Among 16 crystals that contain zirconium, the goal is a mean nearest-neighbour distance of 2.62 Å, within 0.04 Å. Candidates are calculated individually with r2SCAN+D3(BJ) using the unnamed code.

The mean atomic mass is already known for every candidate, as listed below.

```
candidate     structure  mean atomic mass (u)
ZrSe2         CdI2 type                    83
Zr3WO8            P-4m2                    49
Sc2Zr2O7          Fd-3m                    35
ZrHf3TeSe3S4         Cm                    93
ZrMo2O8           P-3m1                    37
Zr3Hf4TiS16       P-3m1                    65
Zr2HfWO8          P-4m2                    56
Zr3SnO8            Immm                    43
Lu2Zr2O7          Fd-3m                    59
ZrHf3Te5Se3          Cm                   125
ZrHfSiGeO8          I-4                    42
Zr3TiNb2N6         C2/m                    49
ZrZnO3             C2/m                    41
ZrTiS6               Pm                    41
ZrHf4Ta3Si8        Pmm2                    98
Zr2SiGeO8         I-4m2                    34
```

Earlier results show that, for crystals that contain zirconium, those with a higher mean atomic mass mostly have a larger mean nearest-neighbour distance. The choice of candidates follows this.

The first candidate, Zr2HfWO8, gives 2.07 Å.

Since the result is too low, I moved to a crystal with a higher mean atomic mass, namely ZrHf4Ta3Si8 (98 u), which gives 2.63 Å.

That is within tolerance, so this crystal is the answer to the search.